Reaching a target volume per atom in LaCl3 (P6_3/m) by varying the biaxial strain in the (0001) plane

Goal: a volume per atom of 25.74 Å³ for LaCl3 (P6_3/m), within 0.04 Å³, by choosing the biaxial strain in the (0001) plane. Method: PBEsol, run in VASP 6.6.1. Runs are available only at -2.4, -1.6, -0.8 and 0 %.

First run: at -0.8 %, the result is 25.51 Å³. At this point the value is too low. A known fact helps here: stretching a crystal usually gives it more volume. It points the search toward 0 %. The value for 0 % is 25.75 Å³. The target was 25.74 Å³. This result lies within the tolerance, so we stop after two runs. An interpolation between runs places exactly 25.74 Å³ at about -0.033 %.